Calculations with PBE in VASP 6.6.1 were used to find the strain along [100] under uniaxial stress that brings the density of AlGaInN3 (Cm) to 5.501 g/cm³ within 0.006 g/cm³. The computed settings are restricted to -2.4, -1.2, 0, +1.2 and +2.4 %.

The search starts at 0 %, with a result of 5.547 g/cm³.

It is known that stretching a crystal usually lowers its density. As the value so far is too high, the next run used +1.2 % and yielded 5.517 g/cm³.

From a straight line through the previous two runs, the target is expected at about +1.8 %. The next run was therefore made at +2.4 % and gives 5.488 g/cm³.

The results at the neighbouring settings +1.2 % and +2.4 % enclose the target of 5.501 g/cm³, and both miss it by more than the tolerance. The closest value, 5.488 g/cm³, belongs to +2.4 %. Linear interpolation places the target near +1.9 %.

The following table lists all runs in chronological order.

```
strain (%)	density (g/cm³)
0	5.547
1.2	5.517
2.4	5.488
```